MgZnO2 (P3m1): maximum zone-centre phonon frequency without LO shift against biaxial strain in the (0001) plane

Which biaxial strain in the (0001) plane brings the maximum zone-centre phonon frequency without LO shift of MgZnO2 (P3m1) to 630 cm⁻¹, within 1 cm⁻¹? Rigid-ion Morse calculations in LAMMPS 22 Jul 2025 give the answer. Calculations can be done at 0, +0.5, +1 and +1.5 % and at no other settings.

First run at 0 %: 637 cm⁻¹. Because the first run already sits at the end of the available range and its result is too high, the search continues on the one remaining side with +1 %, which yields 630 cm⁻¹. This is within tolerance of the target, so the search ends.